The task is to find which of 10 crystals that contain tellurium reaches a minimum direct gap of 1.517 eV ±0.040 eV. Candidates are run one by one with RPBE in SIESTA 5.4.2. The structures were relaxed with PBEsol beforehand.

Each candidate's mean atomic mass is known in advance:

| candidate | mean atomic mass (u) |
|---|---|
| GeTe (R3m) | 100.1 |
| Mg4Cd4Te7Se (P3m1) | 94.9 |
| MgZn3CdTe5 (R3m) | 97.1 |
| MgCd3Hg3Te7 (R3m) | 132.6 |
| Ga2CdTe4 (I-4) | 108.9 |
| Zn4Cd4Te7Se (P3m1) | 105.2 |
| Cd4Hg4Te7Se (P3m1) | 139.0 |
| Pb4TeSe2S (C2/m) | 143.3 |
| ZnCdHgTe3 (Imm2) | 126.9 |
| Na2TeO3 (Pma2) | 36.9 |

Among crystals that contain tellurium, those with a higher mean atomic mass have mostly had a smaller minimum direct gap in earlier results. That guides which candidate to try. Starting with Ga2CdTe4: 1.350 eV. Too low. A lower mean atomic mass should help, so the next candidate is Zn4Cd4Te7Se, with a mean atomic mass of 105.2 u. It gives 1.186 eV. That went against the rule of thumb: Zn4Cd4Te7Se is further from the target, so more than the mean atomic mass matters. As the value fell short of the target, Mg4Cd4Te7Se, whose mean atomic mass is lower at 94.9 u, was calculated next and gave 1.512 eV. So this one matches 1.517 eV, and the search ends here.